Using r2SCAN+D3(BJ)-ATM in the unnamed plane-wave code, we calculate the maximum zone-centre phonon frequency without LO shift of 12 crystals that contain oxygen one at a time until one reaches 805.59 cm⁻¹, within 40.00 cm⁻¹.

The following table gives the mean atomic mass, already available for all candidates.

| candidate | structure | mean atomic mass (u) |
|---|---|---|
| YTaSi2O8 | I-4m2 | 37.8 |
| LiAgO | I4/mmm | 43.6 |
| CuScO2 | P6_3/mmc | 35.1 |
| TiSnO4 | I4_1md | 38.4 |
| CdH2O2 | P-3m1 | 29.3 |
| LiNbO2 | P6_3/mmc | 33.0 |
| K2TaNbO6 | Fm-3m | 44.8 |
| LuNbO4 | P-4m2 | 55.3 |
| CaCO3 | R-3c | 20.0 |
| BaZrO3 | cubic perovskite | 55.3 |
| Sr2ScNbO6 | Fm-3m | 40.9 |
| Sr2TiO4 | I4/mmm | 41.0 |

Among crystals that contain oxygen, a higher mean atomic mass has mostly gone together with a lower maximum zone-centre phonon frequency without LO shift in earlier results, and the search makes use of this.

The first candidate is LiAgO, and its maximum zone-centre phonon frequency without LO shift comes out as 653.26 cm⁻¹. As the value is too low, the next candidate should have a lower mean atomic mass. For Sr2TiO4, with 41.0 u, the calculation gives 568.86 cm⁻¹. For Sr2TiO4, the value moved the wrong way despite its mean atomic mass, which shows that other factors play a part. The search goes on. Since the value is too low, we move to a crystal with a lower mean atomic mass, namely TiSnO4 at 38.4 u. Its result is 786.87 cm⁻¹. Since this result falls within the tolerance, this is the crystal that was sought, found after three runs.